Formation energy among crystals that contain zinc

For 12 crystals that contain zinc, the formation energy is calculated successively with TPSS in VASP until one is found with a value of -2.618 eV/atom, within 0.100 eV/atom. The volumes per atom of the candidates are known from previous calculations and are given below.

| candidate | volume per atom (Å³) |
|---|---|
| CaZn3O4 (I-42m) | 13.31 |
| SrZnNF (P4/nmm) | 14.42 |
| ZnAl4CdO8 (F-43m) | 10.20 |
| Zn3Te2Se (Imm2) | 26.64 |
| Zn4TeSe2O (P-42m) | 21.26 |
| ZnAg3 (Cu3Au type) | 16.28 |
| ZnPt3 (Cu3Au type) | 14.79 |
| ZnCd3 (Cu3Au type) | 19.77 |
| ZnHg3 (Cu3Au type) | 21.54 |
| Ti3Zn (Cu3Au type) | 15.64 |
| HfZnO3 (R3c) | 11.64 |
| Zn2GeSn2O8 (C2/m) | 12.73 |

Among crystals that contain zinc, previous calculations indicate that a larger volume per atom generally accompanies a higher formation energy. The search is directed accordingly. Starting with ZnAg3, the calculated formation energy amounts to -0.035 eV/atom. This result is too high, so a crystal with a smaller volume per atom is taken next: ZnAl4CdO8, whose volume per atom is 10.20 Å³. It gives -2.604 eV/atom. This crystal thus satisfies the condition of the search, which ends here.